Using PBE+D3(BJ) in GPAW 26.7.0, we determine the thickness of a film with (110) faces at which GaP (zinc blende) attains an ionisation energy of 5.281 eV, to within 0.005 eV. Before these calculations, the crystal structures are relaxed with PBEsol. We compute this quantity only at 3.9, 7.7, 11.6 and 15.4 Å.

Starting at 7.7 Å, we obtain a value of 5.325 eV.

A second run at 3.9 Å gives 5.490 eV. It is needed because the first value is too high and one run does not show which way to move.

Since the step points in the wrong direction, we reverse and calculate at 15.4 Å, which gives 5.269 eV.

The runs at 7.7 Å and 15.4 Å enclose the target. A run at 11.6 Å, in between, gives 5.282 eV.

With this value inside the tolerance around the target of 5.281 eV, the search concludes.